Finding the strain along [001] under uniaxial stress at which ScNbO4 (P2/c) has the wanted uniaxial stress

At which strain along [001] under uniaxial stress does ScNbO4 (P2/c) reach a uniaxial stress of -4.01 GPa, within 0.40 GPa? We settle this with MACE-MPA-0+D3(BJ) calculations done in MACE 0.3.16. The available settings are -2, -1, +1 and +2 %, and any answer must come from this list.

The first run, at -1 %, gives -2.02 GPa.

Our current value was too high. Physics helps here: more stretching needs more tensile stress. That fixes the side of the next setting, -2 %, and the run there gave -4.05 GPa. That result falls inside the tolerance, and the search ends after two runs.